The question here is simple: which share of Sn replaced by In gives Ag7Au2Sn3 (Amm2) a density of 10.932 g/cm³, to within 0.010 g/cm³? We answer it step by step with PET-MAD-S 1.6 calculations in UPET 0.3.1. We are limited to a fixed set of settings here, namely 0, 33.3, 66.7 and 100 %, so no other values can be chosen.

Starting at 0 %, we obtain 10.676 g/cm³.

As the first run was made at an end of the range and fell short, there is just one direction left to explore. Trying 33.3 % gives 10.748 g/cm³.

The last step went the right way but not far enough, so we go further, to 66.7 %. This gives 10.835 g/cm³.

We are getting closer, but not yet there. Going further, to 100 %, gives 10.937 g/cm³.

This is near enough to 10.932 g/cm³, so we stop after four runs.

An interpolation between the runs suggests that exactly 10.932 g/cm³ lies at about 98.4 %.

Here, in order, is the full list of runs that we have just worked through.

| share replaced (%) | density (g/cm³) |
|---|---|
| 0 | 10.676 |
| 33.3 | 10.748 |
| 66.7 | 10.835 |
| 100 | 10.937 |